The task is to find the pressure that brings the density of ScAlP2 (P3m1) to 2.40 g/cm³, within 0.01 g/cm³. Calculations with PBE in VASP 6.6.1 answer it. We restrict the search to 0, 1, 2 and 4 GPa, since the setup allows runs at these settings only.

Our first run uses 0 GPa and returns 2.36 g/cm³. The last run leaves the value too low. It is known that pressure raises the density. Accordingly, the next run takes 2 GPa, giving 2.43 g/cm³. The last two runs define a straight line that meets the target at roughly 1.1 GPa. We take 1 GPa, the nearest available setting, and obtain 2.40 g/cm³. The value is close enough to 2.40 g/cm³, so no further runs follow.